I looked for a crystal among 12 crystals of space group Cm whose minimum optical phonon frequency is 85.2 cm⁻¹ to within 3.0 cm⁻¹, computing one at a time with PET-OMat-S+D3(BJ) in UPET.

The mean nearest-neighbour distance of every candidate is already known from previous calculations:

| candidate | mean nearest-neighbour distance (Å) |
|---|---|
| GeSnSb4Se8 | 2.781 |
| ZrTi2VO8 | 1.876 |
| GaAlSb2 | 2.657 |
| Bi5SbTe8Se | 3.064 |
| AlGa5As2P4 | 2.372 |
| ZnGaCuSe3 | 2.399 |
| ScZnCuSe3 | 2.434 |
| Cs6ZnSnSe6 | 2.922 |
| Sn4Se7S | 2.692 |
| Sc2Sb2Te3S3 | 2.655 |
| YSc2GaN4 | 2.171 |
| WMoTe2S2 | 2.503 |

Going by past results for crystals of space group Cm, those with a larger mean nearest-neighbour distance mostly show a lower minimum optical phonon frequency, and the candidate is chosen accordingly. The first candidate is Cs6ZnSnSe6, with a minimum optical phonon frequency of 26.8 cm⁻¹. As the value fell short of the target, AlGa5As2P4, whose mean nearest-neighbour distance is smaller at 2.372 Å, was calculated next and gave 61.4 cm⁻¹. A linear estimate from the last two points gives a mean nearest-neighbour distance of about 1.994 Å. ZrTi2VO8 (1.876 Å) is nearest and gives 84.2 cm⁻¹. ZrTi2VO8 does it, with 84.2 cm⁻¹ against the target of 85.2 cm⁻¹. Total: three runs.